Selection of films with (001) faces that contain tin by work function

The target is a work function of 3.6 eV, with a tolerance of 0.1 eV. The candidates are 13 films with (001) faces that contain tin. The work function comes from PBE calculations in Quantum ESPRESSO, one crystal at a time. Earlier calculations provide these values of the mean nearest-neighbour distance:

| candidate | crystal structure | film | mean nearest-neighbour distance (Å) |
|---|---|---|---|
| Au3Sn8Sb4(001) | – | 10 Å, Sb at the surface | 2.840 |
| In2AuSn2(001) | C2/m | 19.1 Å | 2.977 |
| PtSn4(001) | Ccce | 6.5 Å | 2.681 |
| Ca2Sn(001) | Pnma | 14.4 Å | 3.213 |
| Sn(001) | I4_1/amd | 8.9 Å | 3.021 |
| Ni2CuSn(001) | Cmcm | 4.3 Å | 2.532 |
| SnP(001) | rock salt | 16.8 Å | 2.739 |
| Cu4SnSb(001) | – | 12 Å, Sn at the surface | 2.615 |
| ScSn2S3(001) | – | 8 Å, Sn at the surface | 2.672 |
| InSn4(001) | – | 8 Å, In at the surface | 3.057 |
| AuSn4(001) | Ccce | 13.1 Å | 2.836 |
| CuAuSn(001) | I4/mmm | 19.4 Å | 2.743 |
| In4Au3Sn8(001) | – | 10 Å, In at the surface | 2.793 |

The choice is guided by earlier results for films with (001) faces that contain tin. In these, a larger mean nearest-neighbour distance mostly comes with a smaller work function. Cu4SnSb(001) is calculated first. It gives 4.3 eV. Too high. In2AuSn2(001) is chosen next for its larger mean nearest-neighbour distance of 2.977 Å. The result is 4.0 eV. Above the target. The search turns to Ca2Sn(001), whose mean nearest-neighbour distance is 3.213 Å, a larger value. Its result is 3.2 eV. By a straight line through the last two results, the target lies at a mean nearest-neighbour distance of about 3.095 Å. Among those not yet calculated, InSn4(001) is closest, with 3.057 Å. Its result is 3.7 eV. That is close enough to 3.6 eV. This crystal is the one looked for.